The task: find, among 12 crystals of space group Pm, a crystal whose Young's modulus is 64.79 GPa within 7.00 GPa. We run PET-MAD-S 1.6 in UPET, one candidate at a time.

The table shows the mean nearest-neighbour distance of every candidate, taken from earlier calculations.

| candidate | mean nearest-neighbour distance (Å) |
|---|---|
| Al3Ga3Sb2As2P2 | 2.4383 |
| Ta4Nb4As3P5 | 2.5425 |
| Al2GaIn2B3P8 | 2.1752 |
| Al2In2SbAs3 | 2.5385 |
| Si4Ge2SnC | 2.1887 |
| Al3GaSb3As | 2.5747 |
| CuAg5Bi2 | 2.8443 |
| Si3GeSn2N8 | 1.8005 |
| AlGa3In4AsN7 | 2.0243 |
| Ti3VSi4 | 2.4501 |
| Hf2Ti3Mo3N8 | 2.1064 |
| Al4In2As5P | 2.4622 |

The choice follows a trend seen for crystals of space group Pm. Earlier results show that a larger mean nearest-neighbour distance mostly comes with a lower Young's modulus.

The first candidate is Si4Ge2SnC, and its Young's modulus comes out as 127.21 GPa. Since that is too high, we choose Al3Ga3Sb2As2P2, with a larger mean nearest-neighbour distance of 2.4383 Å, and obtain 94.47 GPa. Fit a straight line to the last two results and the target falls at a mean nearest-neighbour distance of roughly 2.6646 Å. We take Al3GaSb3As, with 2.5747 Å, and get 77.23 GPa. That is too high, so the next pick has a larger mean nearest-neighbour distance: CuAg5Bi2, at 2.8443 Å. It gives 34.48 GPa. After four runs, the picture is this: the rule points to a mean nearest-neighbour distance somewhere from 2.5747 Å to 2.8443 Å, and we have no untried candidate inside that range. The nearest result came from Al3GaSb3As, with 77.23 GPa.